Which of the 11 crystals of space group Amm2 has an effective hole mass within 0.040 mₑ of 0.497 mₑ? I calculated the candidates in turn with PBEsol, using Quantum ESPRESSO 7.5. For each candidate, the minimum direct gap from earlier calculations is as follows.

```
candidate     minimum direct gap (eV)
Mg2CrWO8                        2.627
SrHf2PbSe6                      0.501
Cd2Pb2TeSeS2                    0.844
Cd2SeSO8                        2.514
MgZn2CdO4                       0.668
TaPb2BiO6                       1.786
BaSrZr2O6                       3.494
HfPbO3                          2.821
MgZnH3F                         1.995
ScNbPb2O6                       2.651
KYTi2O6                         2.760
```

The choice of the next candidate is guided by earlier results for crystals of space group Amm2, in which a larger minimum direct gap mostly coincided with a larger effective hole mass.

The calculation for BaSrZr2O6, the first candidate, gives 1.301 mₑ. Since the result is above the target, I chose a crystal with a smaller minimum direct gap, namely Cd2SeSO8 (2.514 eV), which gave 1.536 mₑ. The result for Cd2SeSO8 moved away from the target, against the rule of thumb, so the minimum direct gap is evidently not all that counts. Since the result is above the target, I chose a crystal with a smaller minimum direct gap, namely Cd2Pb2TeSeS2 (0.844 eV), which gave 0.489 mₑ. This crystal is accordingly the one that was being looked for, and no further candidates need to be examined.